The phonon-limited electron mobility at 300 K in the strained plane of ZnO (wurtzite) depends on the biaxial strain in the (0001) plane. Runs with PBEsol in Quantum ESPRESSO 7.5 are used to find where it comes to 337.01 cm²/(V s), within 0.70 cm²/(V s). For the mobility, the bands were fitted to HSE06 in VASP, and the electron–phonon couplings come from a GGA in Quantum ESPRESSO. Runs can only be done at 0, +1.2, +2.4 and +3.6 %. Nothing in between is available.

Starting at +3.6 %, the calculation returns 316.53 cm²/(V s).

Run 1 was at an end of the available range. The value was too low. The search continues on the one remaining side. Setting +2.4 % gives 335.29 cm²/(V s).

Not far enough yet, so the search moves on to +1.2 %, which gives 338.86 cm²/(V s).

The search ends without a setting inside the tolerance. 337.01 cm²/(V s) falls between the results for +1.2 % and +2.4 %. Closest: +2.4 %, with 335.29 cm²/(V s). Interpolating linearly between the two gives roughly +1.8 %.